Our candidates are 9 crystals of space group P6/mmm that contain germanium. The goal is a net spin moment per atom of 0.61 μB, within 0.01 μB. Each calculation uses PBEsol in VASP and covers one crystal.

We already know the volume per atom of each candidate from earlier calculations:

| candidate | volume per atom (Å³) |
|---|---|
| Fe3Ge2Pb | 15.0 |
| Mn3Ge2Pb | 15.8 |
| Mn3Ge2Sn | 15.4 |
| HfMn6Ge6 | 13.5 |
| FeNiGe2 | 13.8 |
| FeGe | 13.8 |
| Mn3CdGe2 | 15.8 |
| NbFe6Ge6 | 12.8 |
| MgMn6Ge6 | 13.6 |

Earlier results give us a rule of thumb for crystals of space group P6/mmm that contain germanium. When the volume per atom is larger, the net spin moment per atom is mostly larger too. This guides which candidate we try.

Our first calculation is for MgMn6Ge6. It gives 0.87 μB. The result is too high. We move to a smaller volume per atom and take NbFe6Ge6 (12.8 Å³). It gives 0.61 μB. It meets the target within the tolerance. We have found our crystal.